Finding the share of Mo replaced by W that gives AlMo3 (Immm) a target mean nearest-neighbour distance

For AlMo3 (Immm), we search for the share of Mo replaced by W that gives a mean nearest-neighbour distance of 2.6669 Å within 0.0010 Å, using PBE in VASP 6.6.1. For this question, the data set offers runs at 0, 33.3, 66.7 and 100 % and nowhere else.

The search begins at 66.7 %, which gives 2.6824 Å. That is too high, and one run does not show which way to go, so a second run follows at 0 %. It gives 2.6662 Å. The target, 2.6669 Å, is reached within the tolerance, and the search stops.